At which biaxial strain in the (110) plane does the strain normal to the plane of Sn (diamond) reach 0.54 %, within 0.08 %? PBEsol calculations in the unnamed plane-wave code answer this. Calculations are available only at -1, -0.5, +0.5 and +1 %.

First run: -1 %, giving 0.79 %. So far the value is too high. It is known that a crystal that is stretched in a plane usually gets thinner across it. Accordingly +0.5 % is tried next and yields -0.39 %.

By linear estimate from the last two runs, the target lies near -0.68 %. The run at -0.5 %, the closest setting available, gives 0.40 %. No available setting meets the target. The neighbouring settings -1 % and -0.5 % bracket 0.54 %, yet both results fall outside the tolerance. Setting -0.5 % comes closest with 0.40 %, and linear interpolation places the target near -0.68 %.